The goal is to find which of 10 crystals of four elements has a maximum zone-centre phonon frequency without LO shift of 1097.27 cm⁻¹, within 30.00 cm⁻¹. The maximum zone-centre phonon frequency without LO shift is calculated with PET-OMat-S in UPET 0.3.1, one candidate at a time. We begin with known values. The following table gives the volume per atom of each candidate from earlier calculations.

| candidate | structure | volume per atom (Å³) |
|---|---|---|
| Al3Ga3As2P4 | Pmm2 | 21.756 |
| Li4SiGeSe6 | Cm | 24.049 |
| AlIn2B3N6 | P31m | 9.900 |
| MnGaCuPt | F-43m | 14.135 |
| Y2AlFeO6 | Fm-3m | 10.493 |
| TiIr2WO8 | Immm | 11.219 |
| CaAl2InAs | P3m1 | 24.491 |
| In8Sb3As4N | P3m1 | 30.423 |
| PtRuSiGe | Pm | 15.137 |
| Pb4TeSe2S | P4/mmm | 30.755 |

We use a trend to guide the search. For crystals of four elements, earlier results link a larger volume per atom to a lower maximum zone-centre phonon frequency without LO shift in most cases.

1. For the first run, I chose PtRuSiGe. Its calculated maximum zone-centre phonon frequency without LO shift is 394.87 cm⁻¹.
2. This result is too low. So the next candidate should have a smaller volume per atom. I chose AlIn2B3N6, with a volume per atom of 9.900 Å³. It gives 1087.14 cm⁻¹.

The result lies within the tolerance. This crystal is the answer, found after two runs.